Finding the biaxial strain in the (001) plane at which TaNb3 (Fm-3m) reaches a target in-plane stress

The question addressed here is the biaxial strain in the (001) plane needed for the in-plane stress of TaNb3 (Fm-3m) to reach -2.424 GPa within 0.500 GPa. It is answered by PBEsol calculations run in GPAW. Calculations are available only at -2, -1, +1 and +2 %.

A first calculation at -2 % yields -5.418 GPa.

It is known that more stretching needs more tensile stress. Given a result that is too low, the search continued with +1 %, which gave 2.516 GPa.

A straight line through the last two runs reaches the target at about -0.9 %. The nearest available setting is -1 %, which gives -2.667 GPa.

This lies within the tolerance, and the search ends after three runs.